## On the pressure required for a specified minimum direct gap in ZnS (wurtzite)

The aim is to determine the pressure at which the minimum direct gap of ZnS (wurtzite) reaches 4.212 eV to within 0.030 eV. The question is addressed through calculations with mBJ in VASP. Structural relaxation had been carried out beforehand with PBEsol, and the resulting structures were used without further change. Runs were possible at 0, 4, 8 and 16 GPa only, and the discussion below is confined to these settings.

The first calculation, at 0 GPa, gives 3.907 eV. With the initial run placed at the end of the range and its result lying below the target, every remaining candidate setting lies on a single side. Of these, 4 GPa is taken next, and it gives 4.065 eV. From the last two runs, a linear estimate gives about 7.7 GPa. Of the available settings, 8 GPa lies closest, and it yields 4.208 eV. The result agrees with the target of 4.212 eV to within the tolerance, so no further runs are required.